This search looked among 9 crystals that contain phosphorus for one with a transverse speed of sound of 3.8 km/s, within 0.1 km/s, calculating one candidate after another with PET-OMat-S+D3(BJ) in UPET.

The table below lists the volume per atom of each candidate, taken from earlier calculations.

| candidate | volume per atom (Å³) |
|---|---|
| AlInBiP (R3m) | 28.7 |
| BP (R-3m) | 11.5 |
| Al2AsP (Cm) | 21.5 |
| B4AsP3 (R3m) | 11.9 |
| Al4AsP3 (P-43m) | 20.8 |
| Al2GaSbP2 (I-4m2) | 22.9 |
| Al3In3SbAs3P2 (P31m) | 25.5 |
| Ga12BiSb2As3P6 (P1) | 23.1 |
| Mg3P2 (P-3m1) | 18.7 |

The choice was guided by earlier results for crystals that contain phosphorus, in which a larger volume per atom mostly went with a lower transverse speed of sound.

The search began with Al4AsP3, which gave 4.1 km/s.

This was too high, so a crystal with a larger volume per atom came next: Al2AsP, whose volume per atom was 21.5 Å³. It gave 3.7 km/s.

This one fell within the tolerance and was taken as the result of the search for 3.8 km/s.